Which of the 9 crystals of two elements has a band gap of 1.55 eV, to within 0.10 eV? The band gap is calculated for one candidate at a time with PBE+SOC in VASP 6.6.1.

The candidates and their volume per atom, as found in earlier calculations, are as follows.

| candidate | structure | volume per atom (Å³) |
|---|---|---|
| GaSb | zinc blende | 29.99 |
| CdS | zinc blende | 26.15 |
| KBr | rock salt | 37.64 |
| ZrB2 | P6/mmm | 10.28 |
| MgSe | rock salt | 20.90 |
| RbH | rock salt | 27.60 |
| TaN | NiAs type | 10.94 |
| HfB2 | P6/mmm | 9.94 |
| CuI | zinc blende | 28.07 |

The choice of candidate is guided by earlier results for crystals of two elements: in these, the volume per atom and band gap mostly rise together, so a larger volume per atom points to a larger band gap.

The first candidate is RbH, with a calculated band gap of 2.92 eV.

As the value exceeds the target, a crystal with a smaller volume per atom is chosen next. This is MgSe, at 20.90 Å³, and the result is 1.61 eV.

This crystal meets the target of 1.55 eV, which concludes the search after two runs.